Calculations with PET-OMat-S in UPET 0.3.1 were run one candidate at a time to find which of 12 crystals with the zinc-blende structure gives a maximum zone-centre phonon frequency without LO shift of 229.75 cm⁻¹ within 10.00 cm⁻¹.

Previously calculated bulk moduli of the candidates are listed below.

| candidate | bulk modulus (GPa) |
|---|---|
| AlP | 82.03 |
| CoN | 240.47 |
| MgTe | 30.05 |
| CdSe | 44.55 |
| HfC | 153.60 |
| TiC | 158.93 |
| ZrC | 134.27 |
| SiGe | 72.38 |
| ZnS | 69.47 |
| GaP | 75.05 |
| NbC | 193.90 |
| BP | 151.14 |

Earlier results for crystals with the zinc-blende structure showed that those with a higher bulk modulus mostly had a higher maximum zone-centre phonon frequency without LO shift. This trend was used to choose the next candidate.

1. The initial candidate, GaP, yielded a maximum zone-centre phonon frequency without LO shift of 345.73 cm⁻¹.
2. With the result too high, the search moved to a lower bulk modulus: MgTe (30.05 GPa), which gave 224.42 cm⁻¹.

This crystal fulfilled the target, 229.75 cm⁻¹, and the search ended after two runs.